We want the biaxial strain in the (100) plane at which Fe6Co2NiPt3 (Amm2) has a mean nearest-neighbour distance of 2.495 Å. A deviation of up to 0.001 Å is acceptable. The calculations use PBEsol in VASP 6.6.1. Only the settings 0, +0.75, +1.5 and +2.25 % are open to us.

The search starts at +2.25 %, which gives 2.502 Å. So far the value is too high. We know that stretching a crystal usually moves its atoms apart. The search therefore moves to +0.75 %. The result is 2.495 Å. This falls within the tolerance. No further runs are needed.